We looked for the share of In replaced by Ga at which the band gap of AlIn2As2P (Imm2) comes to 0.515 eV, give or take 0.040 eV. All runs were done with PBEsol in VASP 6.6.1. The available runs cover 0, 25, 50, 75 and 100 %, and nothing in between or beyond.

The search begins at 50 %, with a result of 0.908 eV. That is too high, and one run doesn't show which way to go, so a second run follows at 0 %. It gives 0.539 eV. This is close enough to the target of 0.515 eV, and the search ends after two runs.